The task is to identify which of 11 crystals that contain hafnium has a maximum zone-centre phonon frequency without LO shift of 251.07 cm⁻¹ within 20.00 cm⁻¹. Candidates are calculated one after another with PBE, using CP2K 2026.2. Values of volume per atom from earlier calculations are given below for all candidates.

| candidate | volume per atom (Å³) |
|---|---|
| Hf2CN (R-3m) | 12.045 |
| HfTiO4 (Cmmm) | 11.600 |
| HfSeO (half-Heusler) | 17.479 |
| HfSi2 (I4/mmm) | 16.106 |
| HfTiS4 (I4_1/amd) | 22.270 |
| HfTiCo4Ge4 (Cmmm) | 14.391 |
| Zr2HfTiO8 (Immm) | 12.302 |
| SrHfSb2Te2 (P4mm) | 29.290 |
| HfZnP2 (R3m) | 23.139 |
| HfSiSe (P4/nmm) | 18.184 |
| Hf3Sn (Fm-3m) | 21.899 |

Earlier results for crystals that contain hafnium show that those with a larger volume per atom mostly have a lower maximum zone-centre phonon frequency without LO shift. This was used to guide the choice of candidates.

1. The search is started with HfTiCo4Ge4, which gives 347.86 cm⁻¹.
2. With the result above the target, HfSi2 is selected next for its larger volume per atom of 16.106 Å³. This yields 280.03 cm⁻¹.
3. A linear estimate from the two most recent results points to a volume per atom of about 16.838 Å³. The nearest remaining candidate is HfSeO, with 17.479 Å³, for which 248.63 cm⁻¹ is obtained.

As this value lies within the tolerance of the target, the search among the crystals was concluded with this candidate.